We want to find the biaxial strain in the (100) plane that brings the volume per atom of BaSr2Ru3O9 (Cmmm) to 12.479 Å³, give or take 0.030 Å³, using PBE in VASP. Runs can be done at -4.5, -3, -1.5 and 0 %, but not at any setting in between or beyond.

The search begins at -4.5 %, with a result of 12.081 Å³. So far the value is too low. Since stretching a crystal usually gives it more volume, the next setting to try is -1.5 %, which gives 12.495 Å³. The run at -1.5 % gives 12.495 Å³, which meets the target, so we stop after two runs. For exactly 12.479 Å³, interpolation between the runs gives a setting of about -1.62 %.